Which of the crystals of space group Cm reaches the wanted mean nearest-neighbour distance

This section describes a search among 9 crystals of space group Cm for a mean nearest-neighbour distance of 2.37 Å, within a tolerance of 0.03 Å. Each candidate was calculated in turn with PBEsol as implemented in VASP.

The following table gives the known mean atomic mass of each candidate.

```
candidate    mean atomic mass (u)
FeCo3B4                     34.49
Ge9Sn                       77.24
Al3Ga2InPN5                 36.35
Ga3SbPN                     62.65
La2Al6AuPt                  83.18
Al4GaInN6                   31.38
Mg2HfGeO6                   39.57
Mg5PbSe4S2                  59.06
CrCdTe2                    104.90
```

The choice is guided by earlier results for crystals of space group Cm: those with a higher mean atomic mass mostly also have a larger mean nearest-neighbour distance.

A first calculation for Al4GaInN6 gives 1.91 Å.

The result falls short of the target, which points to a crystal with a higher mean atomic mass. For Ga3SbPN, with 62.65 u, the value is 2.15 Å.

Fitting a straight line to the last two results gives a mean atomic mass of about 91.31 u for the target. The next candidate is La2Al6AuPt (83.18 u), the nearest one remaining, which gives 2.62 Å.

A linear estimate from the last two results places the target near a mean atomic mass of 72.26 u. The closest remaining candidate is Ge9Sn, at 77.24 u, which gives 2.48 Å.

After four runs, the search was stopped without a match. Read together with the selection rule, the computed values point to a mean atomic mass between 62.65 u and 77.24 u, but none of the remaining candidates lies in that range. Of all results, that of Ge9Sn came closest, at 2.48 Å.